**Choosing the biaxial strain in the (100) plane that gives In2Si2O7 (C2/m) a wanted minimum direct gap**

Using LDA in SIESTA, we look for the biaxial strain in the (100) plane that brings the minimum direct gap of In2Si2O7 (C2/m) to 2.65 eV, within 0.02 eV. Now, runs can be done at -3, -1.5, 0, +1.5 and +3 %, but not at any other setting.

Our opening run at 0 % yields 2.98 eV.

That's above the target. Since one run can't tell us the direction, we add a run at -1.5 %, which gives 3.07 eV.

Since the value moved away from the target, we go to the other side, at +1.5 %, and the result is 2.84 eV.

Drawing a straight line through the last two points puts the target near +4.0 %, so we go to +3 %, the closest available setting, and get 2.66 eV.

This lands close enough to 2.65 eV, so we are done after four runs.

The following table lists each of these runs, from the first one to the last.

| strain (%) | minimum direct gap (eV) |
|---|---|
| 0 | 2.98 |
| -1.5 | 3.07 |
| 1.5 | 2.84 |
| 3 | 2.66 |